Search for a given refractive index among crystals that contain tin

The search looked for a refractive index of 2.08, within 0.01, among 8 crystals that contain tin. Each candidate was calculated in turn in VASP at the LDA level. The geometries used here came from an earlier relaxation with r2SCAN.

The minimum direct gap of each candidate, known from earlier calculations, was as follows.

```
candidate  structure  minimum direct gap (eV)
Zn2SiSnO6         R3                      2.2
HfSnO4          Pnc2                      3.0
Sc2TiSnO7         Cm                      4.2
ZnSnO3           R-3                      1.6
SnO2            Pbcn                      1.4
CaSnO3           R-3                      3.4
Sc2GeSnO7         Cm                      3.6
Hf3SnO8         Immm                      2.6
```

For crystals that contain tin, earlier results indicated that the refractive index was mostly lower where the minimum direct gap was larger. This rule guided the search. The first candidate was Sc2GeSnO7, whose refractive index came out as 1.97. To raise the value, Zn2SiSnO6 was calculated next, its minimum direct gap being 2.2 eV and thus smaller. The result was 2.08. As this crystal met the target of 2.08, it was taken as the result of the search.